Among 8 crystals that contain arsenic, we look for one with a minimum direct gap of 0.992 eV within 0.030 eV, calculating the minimum direct gap with PBE+D3(BJ) in ABINIT for one candidate at a time. We use crystal structures that were relaxed beforehand with PBE. For all candidates, the mean atomic mass is known in advance, as the following table shows.

```
candidate	mean atomic mass (u)
Sr4As2O (I4/mmm)	73.76
Al3Sb2As (Imm2)	66.56
Ca2Mg4Bi3As (Cm)	87.92
Al4SbAs2P (Pmm2)	51.31
Ga2AsP (R3m)	61.34
CaCd2As2 (P-3m1)	82.95
Al2AsP (R3m)	39.96
GaAlAs2 (P3m1)	61.64
```

The choice follows a trend from earlier results for crystals that contain arsenic: where the mean atomic mass is higher, the minimum direct gap is mostly smaller. For the first candidate, Al2AsP, the calculation yields 2.105 eV. We continue with Al3Sb2As, whose mean atomic mass is higher at 66.56 u, because the last result is too high. This yields 1.010 eV. The result matches the target within the tolerance, which identifies this crystal as the one sought.